A search among crystals of space group Cm for a given shear modulus

Among 8 crystals of space group Cm, a crystal with a shear modulus of 25.46 GPa, within 2.00 GPa, is sought. Each candidate is calculated in turn with MACE-MPA-0+D3(BJ) using MACE. The formation energy of each candidate is known from earlier calculations and is listed below.

```
candidate	formation energy (eV/atom)
Zr3Hf3S2N6O	-1.881
Al6SbAs3P2	-0.406
Hf3Se2S4	-1.596
Al6Sb5P	-0.141
ScZn2Al3O8	-2.814
Bi5SbTe8S	-0.247
Ga6Sb3As2P	-0.194
Zr3HfO8	-3.543
```

In earlier results for crystals of space group Cm, the shear modulus is mostly lower when the formation energy is higher. This relation is used to select the next candidate.

Candidate 1 is Al6SbAs3P2, and the result is 36.40 GPa. Since the value exceeds the target, a crystal with a higher formation energy is chosen next. This is Ga6Sb3As2P, at -0.194 eV/atom, which gives 31.76 GPa. This is above the target, so the next candidate has a higher formation energy: Al6Sb5P, with a formation energy of -0.141 eV/atom. It gives 27.20 GPa. This crystal therefore meets the criterion, and the search stops after three runs.